**Selection among crystals of space group P6_3/mmc by formation energy**

Among 9 crystals of space group P6_3/mmc, a crystal is sought whose formation energy is −0.6677 eV/atom ± 0.0200 eV/atom. Candidates are calculated one by one with PBEsol in SIESTA. For each candidate, the volume per atom is available from earlier calculations. The values are these:

| candidate | volume per atom (Å³) |
|---|---|
| ZnWN2 | 9.81 |
| PdPtSi | 14.06 |
| InAu2 | 18.78 |
| ScAuSn | 20.26 |
| SrLiAl | 27.52 |
| NbMn2 | 12.72 |
| SrZnSi | 23.04 |
| ZrMn2 | 13.78 |
| Ti3SiC2 | 11.82 |

Among crystals of space group P6_3/mmc, a larger volume per atom has in earlier results mostly gone with a higher formation energy. The choice of candidates follows this rule.

Starting with InAu2, the calculated formation energy is −0.1190 eV/atom. Since the value lies above the target, ZnWN2 is chosen for its smaller volume per atom of 9.81 Å³. It yields −0.6714 eV/atom. With this result the crystal matches the target of −0.6677 eV/atom within the tolerance, and the search stops.